Search over 8 sheets that contain molybdenum for an effective electron mass of 0.730 mₑ, within 0.003 mₑ. Method: PBE. Program: VASP. One candidate per run. The band gap of each candidate is known from earlier calculations. The table lists them.

```json
[
  {"candidate": "Mo4Te4Se3S", "band gap (eV)": 1.3},
  {"candidate": "Mo2TeSeS2", "band gap (eV)": 1.3},
  {"candidate": "W2Mo2Te4SeS3", "band gap (eV)": 1.2},
  {"candidate": "Mo2TeSe3", "band gap (eV)": 1.3},
  {"candidate": "ZrMo2O8", "band gap (eV)": 3.2},
  {"candidate": "Mo4Te4SeS3", "band gap (eV)": 1.1},
  {"candidate": "Mo2Te2SeS", "band gap (eV)": 1.2},
  {"candidate": "WMoTe2SeS", "band gap (eV)": 1.2}
]
```

For sheets that contain molybdenum, earlier results indicate that the effective electron mass is mostly smaller where the band gap is larger. The search uses this to decide which candidate to try.

Run 1 is Mo2TeSe3. Its effective electron mass comes out as 0.630 mₑ. Too low. Next is a crystal with a smaller band gap, Mo4Te4SeS3 at 1.1 eV. Result: 0.729 mₑ. That matches 0.730 mₑ. Search done after two runs.